### Finding the pressure that gives Hf5CuSn3 (P6_3/mcm) a set mean nearest-neighbour distance

We want to find the pressure at which the mean nearest-neighbour distance of Hf5CuSn3 (P6_3/mcm) reaches 2.7762 Å, within 0.0020 Å. We answer this with calculations using r2SCAN in the unnamed plane-wave code. The runs are limited to 0, 2, 4 and 8 GPa.

At 2 GPa, the first run gives 2.7895 Å. The result was too high, so the setting had to change. From physics, pressure usually brings the atoms closer together. This points to 4 GPa, which gave 2.7772 Å. This is within the tolerance of the target, so the search ends.